The aim is a density of 4.854 g/cm³ for Ba3WS6 (Fm-3m), within 0.020 g/cm³, and the pressure needed for it is determined by calculation (PET-OMAD-S, UPET). The runs are limited to 0, 1.5, 3 and 4.5 GPa, and no other settings can be calculated.

A first run was made at 0 GPa, giving 4.623 g/cm³.

It is known that pressure raises the density. As the current value is too low, 3 GPa is chosen for the next run, and a value of 4.861 g/cm³ is obtained.

The result lies within the tolerance of the target, and no further runs are made. In total, two runs were required.